Runs with CHGNet 0.3.0 in the chgnet package are used to pin down the strain along [110] under uniaxial stress at which the uniaxial stress of CaSn3 (Cu3Au type) equals 0.045 GPa, to within 0.007 GPa. We can run at -2, -1, +1 and +2 % and at no other settings.

The first run, at -2 %, gives 0.092 GPa.
Value too high on the first run, at the limit of the range. With only one side left to try, -1 % is the obvious next step. It returns 0.046 GPa.
That is within the tolerance of the target, so the search stops here after two runs.